Here the target is a volume per atom of 24.77 Å³, within 0.60 Å³. There are 15 crystals of space group Pm to choose from. We work through them one at a time with GFN1-xTB in tblite 0.8.0.

For each candidate we already have the mean atomic mass:

| candidate | mean atomic mass (u) |
|---|---|
| AlGaAsP | 50.65 |
| Ga3BiN4 | 59.27 |
| AlGa2InAsP3 | 56.14 |
| Ga5In3As8 | 80.78 |
| GeSn | 95.67 |
| ScB3N4 | 16.68 |
| Si5Ge6Sn | 57.91 |
| Al3InAs3P | 56.44 |
| Si3Ge | 39.22 |
| Ge8Sn3C | 79.10 |
| AlB5As6 | 44.21 |
| Si4Ge11Sn | 64.37 |
| Al3In3SbAs2P3 | 65.83 |
| Al4Ga4As5P3 | 53.40 |
| B2AsN | 27.64 |

In crystals of space group Pm, mean atomic mass and volume per atom mostly move together. Those with a higher mean atomic mass tend to have a larger volume per atom. We choose with this in mind. First up is Si3Ge, with a result of 22.55 Å³. The value falls short. We choose AlB5As6 next, since its mean atomic mass, 44.21 u, is higher. It gives 14.39 Å³. So AlB5As6 moved us away from the target. The rule of thumb fails here, and the mean atomic mass is not the whole story. The search goes on. A higher mean atomic mass should bring the value up. So we try Ga5In3As8, at 80.78 u. The result is 24.43 Å³. With 24.43 Å³, Ga5In3As8 is on target. We needed three runs.